A search among crystals of space group I4_1/amd for a given mean nearest-neighbour distance

Using PET-MAD-S 1.6 in UPET 0.3.1, we calculate the mean nearest-neighbour distance of 11 crystals of space group I4_1/amd one by one until one reaches 3.13 Å within 0.04 Å.

The table lists the mean atomic mass of each candidate, which is already known.

| candidate | mean atomic mass (u) |
|---|---|
| SrSi2 | 47.9 |
| LiInO2 | 38.4 |
| GaCuTe2 | 97.1 |
| NaReS4 | 56.2 |
| BaLi4N2 | 27.6 |
| ScAgSe2 | 77.7 |
| Pb | 207.2 |
| Sb | 121.8 |
| CrB | 31.4 |
| HfO2 | 70.2 |
| HfS2 | 80.9 |

The search draws on earlier results for crystals of space group I4_1/amd, in which the mean nearest-neighbour distance is mostly larger where the mean atomic mass is higher.

Our first calculation, on LiInO2, returns 2.17 Å.

Since the value lies below the target, we choose a higher mean atomic mass and calculate Sb (121.8 u), which gives 3.12 Å.

This crystal is the one the search looks for, so it ends here.